The task here is to find the pressure at which the Fermi velocity of AlIr (CsCl type) comes to 4.642 ×10⁵ m/s, within 0.010 ×10⁵ m/s. We answer it by calculation with LDA in FLEUR. A word on the structures: they were relaxed with r2SCAN before the calculations reported here. For this question the available settings are 0, 1.5, 3 and 6 GPa, and the answer must be drawn from among them.

At 0 GPa, the starting point, the result is 4.434 ×10⁵ m/s. Because the opening run used a setting at the end of the range and fell short, every remaining candidate lies on a single side of it. We take 1.5 GPa next and obtain 4.487 ×10⁵ m/s. A straight line through the last two points meets the target at about 5.9 GPa. The nearest available setting, 6 GPa, yields 4.640 ×10⁵ m/s. This lies within the tolerance of the target, so the search ends after three runs.